Finding the pressure that gives Ta3Al3N8 (P-6) a target lattice parameter a

The lattice parameter a of Ta3Al3N8 (P-6) depends on the pressure, and the task is to find the setting at which it equals 7.948 Å within 0.010 Å. All calculations use LDA in VASP. The calculations are possible at the settings 0, 5, 10 and 15 GPa and at no others.

The first calculation, at 5 GPa, gives 8.148 Å.

Pressure usually shortens the lattice parameters, as is known from physics. With the current value too high, this fixes the side on which the next setting lies, and 15 GPa was therefore run. Its result was 7.946 Å. The value now agrees with the target of 7.948 Å within the tolerance, and the search is complete after two runs.